### Screening point defects in crystals that contain zinc for a target maximum gap near the Fermi level

The search covers 11 point defects in crystals that contain zinc, with a target maximum gap near the Fermi level of 0.33 eV and a tolerance of 0.08 eV. The maximum gap near the Fermi level of one candidate at a time is calculated with PBE+D3(BJ) in VASP 6.6.1. Earlier calculations give the following values of distance to the site's neighbours for the candidates.

| candidate | crystal structure | defect | mean distance to neighbours (Å) |
|---|---|---|---|
| ZnPb3O4 | P4mm | 8.33% In | 2.2085 |
| MgZnO2 | Pmma | In-doped, cell of 32 atoms | 2.1554 |
| ZnSnTe2 | R3m | Hg-doped, cell of 28 atoms | 2.7939 |
| ZnSn2O3 | P2_1/m | Cd-doped, cell of 24 atoms | 2.3258 |
| ZnSnSe2 | R3m | Bi-doped, cell of 28 atoms | 2.9461 |
| ZnCdSeS | R3m | 14.3% P | 2.3565 |
| MgZnCl4 | C2/m | 16.7% Ga | 2.5905 |
| ZnPbSeS | P3m1 | In-doped, cell of 32 atoms | 2.6539 |
| ZnAl2SiO6 | P-3m1 | Ga-doped, cell of 40 atoms | 2.0373 |
| ZnSiN2 | R3m | Al-doped, +0.8% biaxial strain in the (0001) plane, cell of 28 atoms | 1.8684 |
| ZnSn3O4 | I4mm | 8.33% Sb | 2.1170 |

As a guide, earlier data on point defects in crystals that contain zinc show that the maximum gap near the Fermi level is mostly smaller for those whose distance to the site's neighbours is larger.

1. The search starts with ZnPb3O4 with 8.33% In, which gives 0.77 eV.
2. The result is too high. The next candidate, ZnCdSeS with 14.3% P, has a larger distance to the site's neighbours (2.3565 Å) and gives 0.83 eV.
3. With ZnCdSeS with 14.3% P, the result moved away from the target instead of toward it. The distance to the site's neighbours evidently does not account for everything, and the search continues. With the result too high, the search turns to a larger distance to the site's neighbours. MgZnCl4 with 16.7% Ga, with 2.5905 Å, gives 2.45 eV.
4. The result for MgZnCl4 with 16.7% Ga moved away from the target, contrary to the working rule, so the distance to the site's neighbours does not determine the outcome alone. The search continues. Since the value exceeds the target, a crystal with a larger distance to the site's neighbours is chosen next. This is Bi-doped ZnSnSe2, at 2.9461 Å, which gives 0.32 eV.

This lies inside the tolerance, which identifies this crystal as the one sought.